At which biaxial strain in the (11-20) plane does the volume per atom of Al3Sb2As (P3m1) come to 27.06 Å³, within 0.10 Å³? Calculations with PET-MAD-S 1.6+D3(BJ) in UPET answer the question. The data set contains runs at -3, -1.5, 0, +1.5 and +3 % only.

At -3 %, the first calculation yields 25.79 Å³. The current value is too low, and stretching a crystal usually gives it more volume. The search therefore continues with -1.5 %, where it finds 26.31 Å³. A straight line through the two latest runs hits the target at roughly +0.7 %. At 0 %, the nearest available setting, the result is 26.85 Å³. That step points the right way but falls short, so we go further, to +3 %, which yields 27.97 Å³. Since the results at 0 % and +3 % bracket the target, we run at +1.5 %, which lies in between, and obtain 27.39 Å³. The search ends without a match. The target of 27.06 Å³ lies between the results for the neighbouring settings 0 % and +1.5 %, yet both miss the tolerance. Of the two, 0 % comes closest with 26.85 Å³. Linear interpolation puts the target at roughly +0.6 %.